Screening crystals of space group Imm2 for a target band gap

The task is to find, among 12 crystals of space group Imm2, one with a band gap of 0.63 eV, within 0.10 eV. Candidates are calculated one after another with PBEsol in SIESTA. Before these calculations, all structures were relaxed with a different method, r2SCAN.

The mean atomic mass of each candidate is already known and is listed below.

| candidate | mean atomic mass (u) |
|---|---|
| W5MoN6 | 91.60 |
| Ti3MoN2 | 44.59 |
| ZnSiO3 | 28.29 |
| Mg2Zn3O5 | 32.47 |
| Ta2W2CN3 | 97.95 |
| CsRbPdIBr5 | 94.58 |
| ZrHfTiN3 | 59.93 |
| YSc2AlInN5 | 39.07 |
| Zr2Pb4Sb2O13 | 69.66 |
| NaLaZr2O6 | 44.03 |
| GeBi2Te2S2 | 115.70 |
| AlGa2As3 | 65.20 |

Earlier results for crystals of space group Imm2 show that those with a higher mean atomic mass mostly have a smaller band gap, and we use this to guide the choice.

The first candidate is Ti3MoN2, and its band gap comes out as 0.00 eV. This is too low, so we move to a crystal with a lower mean atomic mass: ZnSiO3, with 28.29 u. It gives 2.65 eV. We next take YSc2AlInN5, whose mean atomic mass of 39.07 u is closest to the linear estimate of 40.71 u from the last two results. It gives 0.67 eV. This crystal therefore meets the target of 0.63 eV, and the search is complete.